For Hf5SnN6 (C2/m), the aim is to find the biaxial strain in the (010) plane at which the density comes to 12.35 g/cm³, within 0.04 g/cm³, using PBEsol calculations in Quantum ESPRESSO. Within this work, runs are possible at -2.4, -1.2, 0, +1.2 and +2.4 % and at no other settings.

With +2.4 % as the first setting, the result is 12.18 g/cm³. It is known that stretching a crystal usually lowers its density. With the present value too low, the next run therefore uses 0 %, which yields 12.57 g/cm³.

Linear estimation from the last two runs gives about +1.4 %. Of the available settings, +1.2 % lies nearest, and it yields 12.37 g/cm³. With this value inside the tolerance, the search is complete after three runs.